Among 12 crystals that contain manganese I want to find one with an elastic constant C11 of 253.6 GPa, within 9.0 GPa. The elastic constant C11 is computed with HSE06 in the unnamed plane-wave code for one candidate after another. Earlier calculations give me the formation energy for each candidate, as follows.

```
candidate         formation energy (eV/atom)
SrMnF6 (Fm-3m)                        -3.114
ZrMnIrGe (F-43m)                      -0.273
MnCoRhGe (F-43m)                      -0.571
SrMnSO6 (P312)                        -1.737
TiMnIrGe (F-43m)                      -0.407
SrMnTeO6 (P312)                       -1.828
CaMnF6 (Fm-3m)                        -3.103
SrMnWO6 (P312)                        -2.300
BaMnF6 (Fm-3m)                        -3.119
MgMnF6 (Fm-3m)                        -2.920
HfMnIrGe (F-43m)                      -0.283
MnZnF6 (Fm-3m)                        -2.455
```

Among crystals that contain manganese, a higher formation energy has mostly gone with a higher elastic constant C11 in earlier results, so I let that steer the search.

The first candidate is ZrMnIrGe. It gives 351.1 GPa.

Since the value lies above the target, I choose a crystal with a lower formation energy. This is SrMnSO6 (-1.737 eV/atom), which gives 303.0 GPa.

That is too high, so I turn to a crystal with a lower formation energy: SrMnWO6, at -2.300 eV/atom. It gives 248.1 GPa.

That meets the target 253.6 GPa within the tolerance, so the search ends with this crystal.